# Finding the pressure at which TiO2 (I4_1/amd) reaches a chosen mean nearest-neighbour distance

Suppose we need TiO2 (I4_1/amd) with a mean nearest-neighbour distance of 1.9184 Å, within 0.0020 Å. Which pressure achieves this? Calculations with PBEsol+U in Quantum ESPRESSO will tell. Calculations are available only at the following settings: 0, 4, 8 and 12 GPa.

We begin at 0 GPa and obtain 1.9388 Å. Physics tells us that pressure usually brings the atoms closer together. With the current value too high, the search moves to 4 GPa, which gives 1.9273 Å.

Fitting a straight line to the last two results puts the target at roughly 7.1 GPa. Running at 8 GPa, the nearest setting, gives 1.9173 Å. We have reached the target of 1.9184 Å within the tolerance, so we stop.